This search covers 10 crystals that contain copper. It seeks a density of 9.2 g/cm³ (tolerance 0.2 g/cm³) and calculates it with CHGNet 0.3.0 in the chgnet package for one candidate at a time.

The table gives the known mean atomic mass for every candidate.

```
candidate	mean atomic mass (u)
MnCuO2 (P4/mmm)	38
CuAuSn2 (P3m1)	124
NiCu2 (I4/mmm)	62
SrScCu10 (P6/mmm)	64
Cu2As2O7 (C2/m)	35
GaCuAg5Sn (Pmm2)	99
InCuAu2Sn (P3m1)	138
SrCu2As2 (P-3m1)	73
LaTi2CuO6 (P4/mmm)	39
InCu7O4 (P2/m)	52
```

The choice is guided by earlier results for crystals that contain copper: where the mean atomic mass is higher, the density is mostly higher as well. First: SrScCu10, with a density of 7.1 g/cm³. To bring the value up, GaCuAg5Sn follows, whose mean atomic mass of 99 u is higher. Result: 9.2 g/cm³. That matches the target of 9.2 g/cm³, so this is the crystal sought. The search ends after two runs.